At what biaxial strain in the (001) plane does the band gap of ZrS2 (P2_1/c) come to 0.654 eV, within 0.020 eV? Calculations with PBEsol in VASP 6.6.1 will settle this. The calculations are limited to a fixed set of settings, namely -2.4, -1.2, 0, +1.2 and +2.4 %, and no values in between are available.

We begin at 0 % and obtain 0.485 eV. The value is below the target. With a single point the direction is not yet known, so a second run follows at −2.4 %. It gives 0.310 eV. Treating the last two runs as lying on a straight line, the target falls at about +2.3 %. At +2.4 %, the nearest available setting, we find 0.646 eV. With this the target of 0.654 eV is reached within the tolerance, and the search ends after three runs.